For W2SeS3 (single layer), the question is which share of W replaced by Nb gives a lattice parameter b of 5.564 Å within 0.020 Å. Each run is a PBE calculation in CP2K. Calculations are available only at 0, 25, 50, 75 and 100 %.

The search begins at 100 % with a result of 5.868 Å. A value above the target at the end of the range leaves only one direction open. The run with 75 % comes next and gives 5.798 Å. Continuing in the same direction, the run at 25 % gives 5.661 Å. Right direction, not far enough: the next run is at 0 %, giving 5.566 Å. This is within the tolerance of the target, and the search ends after four runs.